### Reaching a target mean nearest-neighbour distance in Ag3PS4 (Pmn2_1) by adjusting the biaxial strain in the (001) plane

The target is a mean nearest-neighbour distance of 2.2295 Å for Ag3PS4 (Pmn2_1), with a tolerance of 0.0009 Å. Runs with PBEsol in VASP 6.6.1 are made at different values of the biaxial strain in the (001) plane until it is met. Runs can be carried out at 0, +1.2, +2.4 and +3.6 %, and at no other setting.

The search begins at 0 %, which yields 2.2194 Å.

The value so far is too low. It is known that stretching a crystal usually moves its atoms apart. The next run therefore uses +2.4 %, which gives 2.2293 Å. This lies within the tolerance of the target, and the search ends.